To find which of 10 crystals that contain indium reaches a shear modulus of 71.1 GPa within 2.0 GPa, the candidates are calculated in turn with MACE-MPA-0 in MACE.

Before the search begins, the mean nearest-neighbour distance of each candidate is taken from earlier calculations and listed in the table that follows.

| candidate | structure | mean nearest-neighbour distance (Å) |
|---|---|---|
| Ga2InBSb4 | P3m1 | 2.562 |
| In8AuPd | C222 | 2.822 |
| GaInO3 | R3c | 1.997 |
| GaIn3As3N | Pmm2 | 2.454 |
| YScIn2N4 | R-3m | 2.345 |
| Ti3InO6 | R3 | 1.999 |
| GaInAg2O4 | P-6m2 | 2.113 |
| AlInNi2 | P4/mmm | 2.624 |
| In2Cd3Pt3 | Pmm2 | 2.844 |
| In6As5N | P3m1 | 2.548 |

In earlier results for crystals that contain indium, the shear modulus mostly falls as the mean nearest-neighbour distance rises, so that a larger mean nearest-neighbour distance goes with a lower shear modulus. The candidates are chosen accordingly.

1. Starting with In6As5N, the calculated shear modulus is 19.0 GPa.
2. The last result falls short of the target, so GaInO3 is calculated next, with a smaller mean nearest-neighbour distance of 1.997 Å. It gives 71.7 GPa.

That meets the target of 71.1 GPa within the tolerance, and the search stops after two runs.